For NiCu2Ag (P2_1/m), the lattice parameter c depends on the share of Cu replaced by Li. Using PBEsol in the unnamed code, we search for the share of Cu replaced by Li that gives 8.493 Å, within 0.002 Å. Consider only 0, 6.25, 12.5 and 25 %, since runs at any other setting are not possible here.

We begin at 6.25 % and obtain 8.499 Å. The result exceeds the target. With only one run the direction is unknown, so we calculate at 12.5 % as well and obtain 8.508 Å.

The line through the two most recent results meets the target at roughly 2.1 %. Rounded to an available setting, this is 0 %, giving 8.493 Å. The tolerance is satisfied, and the search is complete.